Matching a required substitution energy within oxygen-doped crystals

The search covers 11 oxygen-doped crystals. Substitution energy is calculated successively with r2SCAN in the unnamed plane-wave code until a value within 0.1 eV of 1.3 eV is found.

For each candidate, the distance to the site's neighbours from earlier calculations is listed below.

| candidate | crystal structure | defect | mean distance to neighbours (Å) |
|---|---|---|---|
| Al4GaInN6 | Cm | O-doped, cell of 48 atoms | 2.01 |
| Zr6CN3 | R3 | O-doped, cell of 30 atoms | 2.32 |
| MoN | P6_3mc | O-doped, cell of 32 atoms | 2.23 |
| Hf5N4 | R-3m | O-doped, cell of 36 atoms | 2.35 |
| BC2N | P222_1 | O-doped, −0.8% biaxial strain in the (010) plane, cell of 32 atoms | 1.72 |
| MnCN2 | R-3m | O-doped, cell of 32 atoms | 1.21 |
| Zr8CN7 | C2/m | O-doped, cell of 32 atoms | 2.37 |
| HfN | rock salt | O-doped, cell of 32 atoms | 2.37 |
| Ta3CN2 | Cm | O-doped, cell of 36 atoms | 2.27 |
| Nb4CN2 | I-4m2 | O-doped, cell of 35 atoms | 2.27 |
| Hf2Ta3NbC6 | Pm | O-doped, cell of 24 atoms | 2.36 |

Among oxygen-doped crystals, a larger distance to the site's neighbours has mostly gone with a lower substitution energy in earlier results, and the search uses this.

Candidate 1: O-doped HfN, result -1.0 eV. Since the value is below the target, O-doped BC2N is chosen for its smaller distance to the site's neighbours (1.72 Å). Result: 1.3 eV. The crystal sought has been found, after two runs.